### Screening crystals of three elements by effective hole mass

There are 8 crystals of three elements to choose from, and the goal is an effective hole mass of 1.5 mₑ within 0.1 mₑ. Candidates are calculated in turn with PBEsol in GPAW. Earlier calculations already provide the band gap of all candidates:

| candidate | structure | band gap (eV) |
|---|---|---|
| Al2SbAs | Pmm2 | 0.529 |
| Mg5Cd3Se8 | P222 | 1.659 |
| Al5SbAs4 | Cm | 1.001 |
| Ca4SeO3 | Pm-3m | 2.640 |
| YNbO4 | P2_1/c | 2.173 |
| ZnCd3S4 | Pm | 1.099 |
| In4Se3S | P2_1 | 0.431 |
| Mg3ZnO4 | C2/m | 3.211 |

In earlier results for crystals of three elements, the band gap and the effective hole mass mostly rise together. A larger band gap therefore points to a larger effective hole mass, and that guides the choice.

For ZnCd3S4, the first candidate, the result is 0.3 mₑ. The result is below the target, so I moved to a crystal with a larger band gap, namely YNbO4 at 2.173 eV. It gives 4.3 mₑ. From the last two results, the linear estimate is a band gap of about 1.421 eV. Among those left, Mg5Cd3Se8 is nearest with 1.659 eV. It gives 0.4 mₑ. No hit this time. The computed values point to a band gap between 1.659 eV and 2.173 eV for the crystal we are after, and no remaining candidate sits in that range. Mg5Cd3Se8 came closest with 0.4 mₑ.